Which of 11 crystals that contain titanium has a Young's modulus of 142.62 GPa, within 10.00 GPa? This is found by calculations with PET-OMAD-S in UPET 0.3.1, one candidate at a time. Values of mean nearest-neighbour distance from earlier calculations are available for all candidates. They are shown here.

```
candidate	mean nearest-neighbour distance (Å)
Hf2Ti2C3N (R-3m)	2.206
TiTaC2 (R-3m)	2.177
TiNbCu4 (Amm2)	2.569
TiAlMoC (P-6m2)	2.268
Ti3PtSi4 (Pm)	2.457
TiWSi4 (Cmme)	2.615
TiTaAl8 (P2/m)	2.789
TiNb3N4 (Pm-3m)	2.174
TiTa2NbSi4 (Pmm2)	2.615
TiRhSb (half-Heusler)	2.627
Ti2CdPb (Imma)	2.912
```

It has been found for crystals that contain titanium that, where the mean nearest-neighbour distance is larger, the Young's modulus is mostly lower. This guides the search.

1. The first choice is Hf2Ti2C3N, with a result of 425.47 GPa.
2. This is too high. So a crystal with a larger mean nearest-neighbour distance is taken next: TiTaAl8, with 2.789 Å. It gives 121.48 GPa.
3. Too low a value is found. Next comes TiRhSb, whose mean nearest-neighbour distance is smaller, at 2.627 Å. The result is 137.93 GPa.

This crystal is accordingly the one looked for, and no further crystals are examined.